For HfNiSi (half-Heusler), we search for the biaxial strain in the (001) plane that brings the in-plane stress to 9.0 GPa. A result within 1.0 GPa counts as a match. The method is PBEsol, and the program is GPAW. Only the following settings are possible for the runs: -3, -1.5, +1.5 and +3 %.

We start at −1.5 %. The result is −5.1 GPa. The value so far is too low. We know that more stretching needs more tensile stress. So the next run used +1.5 %. It gave 4.6 GPa.

A linear estimate from the last two runs gives about +2.9 %. The closest setting we have is +3 %. The run there gives 8.7 GPa. So the target of 9.0 GPa is met within the tolerance. It took three runs.

The next table shows every run in the order it was done.

```
strain (%)  in-plane stress (GPa)
−1.5                         −5.1
1.5                           4.6
3                             8.7
```